### Finding the biaxial strain in its plane that gives WSeS (single layer) the wanted mean nearest-neighbour distance

Using PBEsol in SIESTA 5.4.2, we look for the biaxial strain in its plane at which the mean nearest-neighbour distance of WSeS (single layer) equals 2.4628 Å to within 0.0010 Å. Keep in mind that calculations are available only at 0, +0.8, +1.6 and +3.2 %, so the answer has to be one of these settings.

The first run, at 0 %, gives 2.4579 Å.

So far the result is too low. Recall that stretching a crystal usually moves its atoms apart. Following that, we try +0.8 % next and obtain 2.4632 Å.

That is close enough to the target of 2.4628 Å, and the search ends after two runs.

The exact target of 2.4628 Å would lie at about +0.740 %, according to an interpolation between the runs.